# Finding the biaxial strain in the (010) plane at which Si2GeO6 (C222) reaches a given strain normal to the plane

The target is a strain normal to the plane of 0.93 % for Si2GeO6 (C222), within 0.20 %, and the setting to find is the biaxial strain in the (010) plane. The runs used PET-OMAD-S in UPET 0.3.1. The available settings for runs are -1.6, -0.8, +0.8 and +1.6 %, and no others.

Run one, at +0.8 %: −1.01 %. The value so far is too low. Since a crystal that is stretched in a plane usually gets thinner across it, the next run was −0.8 %, which gave 0.96 %. That is within the tolerance of the target, so the search ends here.